Which of the films that contain palladium had the wanted work function

We looked among 8 films that contain palladium for one whose work function came to 4.71 eV, within 0.04 eV, calculating one candidate after another with r2SCAN+D3(BJ)-ATM in the unnamed code. For each candidate, the mean nearest-neighbour distance was known from previous calculations. These values are collected in the following table.

```
candidate           crystal structure                    film  mean nearest-neighbour distance (Å)
Pd4Mo(10-11)                     R-3m                   9.5 Å                                 2.67
Pd3PtTe2Se2(10-10)                  –  7 Å, Se at the surface                                 2.67
Pd3PtTe4(10-10)                     –  7 Å, Te at the surface                                 2.72
PdPt(101)                      P4/mmm                   6.7 Å                                 2.71
PdPt2(110)                     I4/mmm                   3.9 Å                                 2.69
PdGe(001)                        Pnma                   9.3 Å                                 2.49
CuPd3Sn4(10-10)                 P-3m1                  10.7 Å                                 2.67
ZrPd7As2(100)                  I4/mmm                   8.1 Å                                 2.54
```

The choice of candidates drew on a pattern seen earlier in films that contain palladium: where the mean nearest-neighbour distance was larger, the work function was mostly larger as well.

1. The search began with ZrPd7As2(100), which gave 4.53 eV.
2. The value was too low, pointing to a larger mean nearest-neighbour distance. The next candidate, Pd4Mo(10-11) with 2.67 Å, gave 4.68 eV.

This crystal met the target, and the search ended there.